# Biaxial strain in the (001) plane and the mean nearest-neighbour distance of Na2Sb2TeSe3 (Pm)

This section asks one question. What biaxial strain in the (001) plane gives Na2Sb2TeSe3 (Pm) a mean nearest-neighbour distance of 2.8843 Å, within 0.0010 Å? Runs with PBEsol in GPAW 26.7.0 settle it. The available settings are -3, -2, -1 and 0 %. No others can be used.

A first run at 0 % gives 2.8997 Å. The current result is too high. Because stretching a crystal usually moves its atoms apart, the search turned to -1 %, which gave 2.8925 Å. A linear estimate from the last two runs points to about -2.1 %. We run the closest setting, -2 %, and get 2.8848 Å. The value falls within the tolerance. The search took three runs in all.